# Locating a target net spin moment per atom for Fe2Ni (I4/mmm) by scanning the thickness of a film with (001) faces

This work finds, by PBEsol calculations with the unnamed plane-wave code, the thickness of a film with (001) faces for which the net spin moment per atom of Fe2Ni (I4/mmm) equals 1.86 μB to within 0.01 μB. We considered exclusively the values 5.5, 11.1, 16.6 and 22.2 Å.

Starting from 5.5 Å, the result is 2.03 μB. Starting from the outermost setting produced a result that was too high. This leaves one side of the range, and 11.1 Å is tried next, giving 1.90 μB. Further along, at 16.6 Å, the result is 1.86 μB. This lies within the tolerance of the target, so the search ends after three runs.